Here the question is which of 11 single layers reaches an effective hole mass of 0.55 mₑ, give or take 0.05 mₑ. The effective hole mass is computed for one candidate at a time, with PBE in GPAW. Earlier calculations provide the band gap of all candidates, listed here.

```
candidate   band gap (eV)
PtSn2Se3S3            1.1
AsI3                  2.2
Cr2GeSnTe6            0.3
ZrSe2                 0.5
Mg2SiSe6S             1.4
Hf2TiSeS5             0.4
InBiTe2Se             0.8
Hf2SnSeS5             0.8
In8Se5S3              1.5
ZrHfTiS6              0.8
SiSn3Se4S4            0.7
```

The choice is guided by earlier results for single layers, in which a larger band gap mostly goes with a larger effective hole mass.

1. First, ZrHfTiS6 is calculated, with a result of 0.23 mₑ.
2. Since the result is below the target, the next candidate should have a larger band gap. We choose PtSn2Se3S3 (1.1 eV), which gives 0.44 mₑ.
3. We next take Mg2SiSe6S, whose band gap of 1.4 eV is closest to the linear estimate of 1.3 eV from the last two results. It gives 0.57 mₑ.

This crystal meets the target within the tolerance, and no further candidates need to be checked.